## Setting the density of Ti3MoSi4 (Pmmm): a search over biaxial strain in the (010) plane

At which biaxial strain in the (010) plane does the density of Ti3MoSi4 (Pmmm) reach 5.26 g/cm³, within 0.01 g/cm³? This is answered with PBEsol calculations in VASP 6.6.1. The available settings are limited to -2.25, -1.5, -0.75 and 0 %.

First run, at 0 %: 5.17 g/cm³. The value is too low. Since stretching a crystal usually lowers its density, the next setting is -1.5 %, which gives 5.23 g/cm³. By a linear estimate the target lies at about -2.25 %. The next run is at the nearest available setting, -2.25 %: 5.26 g/cm³. The result lies within tolerance. Total: three runs.